Worked solution: a target work function among sheets that contain tantalum

The task is to pick from 9 sheets that contain tantalum one whose work function is 5.52 eV, to within 0.04 eV. I run r2SCAN+D3(BJ) calculations in the unnamed plane-wave code for one candidate after another.

The table below shows the mean nearest-neighbour distance for every candidate, taken from earlier calculations.

```
candidate,form,mean nearest-neighbour distance (Å)
TaMo4Se10,2 layers,2.528
TaMo3Se8,2 layers,2.532
Ta3NbS8,2 layers,2.465
Hf3TaSe6S2,single layer,2.583
TaWMoS6,single layer,2.411
HfTaNb2S8,single layer,2.470
Ta5Te2,2 layers,2.871
TaS2,4 layers,2.466
ZrTaSn2Se8,2 layers,2.638
```

Among sheets that contain tantalum, a larger mean nearest-neighbour distance has mostly gone with a smaller work function in earlier results, and this guides my choice.

The first candidate is TaMo4Se10. Its work function is 5.61 eV. To bring the value down I need a larger mean nearest-neighbour distance, so I calculate TaMo3Se8 (2.532 Å) and find 5.52 eV. That matches the target of 5.52 eV within the tolerance, so I stop here.